The density of states near the Fermi level is to be calculated, candidate by candidate, for 13 films that contain nickel until one matches 0.94 states/eV per atom within 0.03 states/eV per atom. All runs use PBE in GPAW.

Previous calculations provide the following values of mean nearest-neighbour distance for the candidates:

| candidate | crystal structure | film | mean nearest-neighbour distance (Å) |
|---|---|---|---|
| NiPtSiGe(010) | P2_1/m | 3.6 Å | 2.2963 |
| Al2CoNi(110) | P4/mmm | 4.1 Å | 2.4793 |
| ZnInNiSb(11-20) | P3m1 | 4.2 Å | 2.5175 |
| NiPdTe4(010) | C2/m | 4.0 Å | 2.4939 |
| Ni2Ge3(10-10) | P-3m1 | 10.5 Å | 2.3826 |
| Fe2CoNi(001) | Cmcm | 4.1 Å | 2.3800 |
| Ni2SiGe(100) | Pmn2_1 | 6.8 Å | 2.2948 |
| YHfCoNi(010) | Pmc2_1 | 10.3 Å | 2.5459 |
| CoNiGe2(010) | Pmc2_1 | 11.9 Å | 2.3300 |
| ZrNi(001) | – | 8 Å, Ni at the surface | 2.5728 |
| MnNi2Ge2(001) | Cmcm | 5.0 Å | 2.4092 |
| Zr2Ni(101) | I4/mcm | 10.2 Å | 2.6393 |
| NiCu(10-10) | R-3m | 5.8 Å | 2.4514 |

Among films that contain nickel, previous calculations indicate that those with a larger mean nearest-neighbour distance tend to have a higher density of states near the Fermi level. The search uses this trend.

Starting with NiPdTe4(010), we obtain a density of states near the Fermi level of 0.65 states/eV per atom.

Too low: the next candidate needs a larger mean nearest-neighbour distance. Zr2Ni(101), at 2.6393 Å, yields 1.21 states/eV per atom.

Linear estimation gives a mean nearest-neighbour distance of about 2.5692 Å for the target. Among the candidates left, ZrNi(001) lies nearest at 2.5728 Å, and its result is 0.95 states/eV per atom.

With the target of 0.94 states/eV per atom met, this crystal is the one sought, found after three runs.